**Selecting a crystal with a target maximum zone-centre phonon frequency without LO shift from crystals that contain palladium**

The question addressed here is which of 14 crystals that contain palladium has a maximum zone-centre phonon frequency without LO shift of 175.3 cm⁻¹, within 20.0 cm⁻¹. The maximum zone-centre phonon frequency without LO shift is calculated with PET-OMAD-S in UPET 0.3.1 for one candidate at a time. For all candidates the mean atomic mass is known in advance, as the following table shows.

| candidate | mean atomic mass (u) |
|---|---|
| LaPd3 (Cu3Au type) | 114.5 |
| Y4InPd4Bi (P4/m) | 110.5 |
| PdS (P4_2/mmc) | 69.2 |
| SrPd2P2 (I4/mmm) | 72.5 |
| Ag9Pd5 (P3m1) | 107.4 |
| Pd2Si (P6_3/mmc) | 80.3 |
| Cu2AgPd (P4/mmm) | 85.3 |
| LuPd3 (Cu3Au type) | 123.6 |
| Al2Pd (antifluorite) | 53.5 |
| ScInPd2 (Heusler) | 93.2 |
| TaPdGe (P4/nmm) | 120.0 |
| LiPdClO6 (P312) | 27.2 |
| MgPdF6 (R-3) | 30.6 |
| ScPdSb (half-Heusler) | 91.0 |

Previous results for crystals that contain palladium suggest an opposing trend: where the mean atomic mass is higher, the maximum zone-centre phonon frequency without LO shift is mostly lower, and the search draws on this.

The search begins with Cu2AgPd, whose maximum zone-centre phonon frequency without LO shift comes out as 223.5 cm⁻¹.

Since this is too high, a crystal with a higher mean atomic mass is taken next: ScInPd2, with a mean atomic mass of 93.2 u, which gives 212.6 cm⁻¹.

Drawing a straight line through the two most recent results places the target near a mean atomic mass of 120.2 u, so TaPdGe, the closest of those left at 120.0 u, is calculated next and yields 228.7 cm⁻¹.

With TaPdGe, the result moves away from the target rather than towards it, indicating that the mean atomic mass is not the whole story. The search continues with the remaining candidates. Because the value exceeds the target, LuPd3 is tried next, since its mean atomic mass of 123.6 u is higher. It returns 169.0 cm⁻¹.

This crystal is therefore the one that was sought, and the search ends here.